The maximum zone-centre phonon frequency without LO shift was to come to 303 cm⁻¹, within 10 cm⁻¹, for one of 14 crystals that contain zinc. The candidates were calculated singly with PET-OMat-S in UPET 0.3.1.

The table below lists the mean nearest-neighbour distance of each candidate, taken from earlier calculations.

| candidate | structure | mean nearest-neighbour distance (Å) |
|---|---|---|
| ZnPbS2 | P3m1 | 2.490 |
| Zn3Mo | Cu3Au type | 2.734 |
| Nb4Zn3Al6Si3 | Pmm2 | 2.650 |
| MgZn4S5 | R3m | 2.366 |
| Na3YZnSe4 | P-43m | 2.718 |
| TaZnN2 | P-6m2 | 2.191 |
| Zn2HgSeS2 | P3m1 | 2.431 |
| MgZnCd2O4 | Amm2 | 2.063 |
| Mg2ZnAs2 | I4/mmm | 2.495 |
| MgZnTeSe | R3m | 2.565 |
| Zn2SeS | P6_3mc | 2.391 |
| ZnPb4Te3S2 | Cm | 2.856 |
| TiZnIn2N4 | P-6m2 | 2.071 |
| ZnInAsTe | R3m | 2.575 |

Among crystals that contain zinc, earlier results had shown that the maximum zone-centre phonon frequency without LO shift was mostly lower where the mean nearest-neighbour distance was larger. The candidates were picked with this in mind.

First, ZnPb4Te3S2 was calculated: 222 cm⁻¹. The value was below the target. A smaller mean nearest-neighbour distance was needed, and Na3YZnSe4, at 2.718 Å, gave 251 cm⁻¹. A linear estimate from the last two results pointed to a mean nearest-neighbour distance of about 2.471 Å. The nearest remaining candidate was ZnPbS2 (2.490 Å), which gave 293 cm⁻¹. Its result matched 303 cm⁻¹ within the tolerance, which made it the crystal looked for.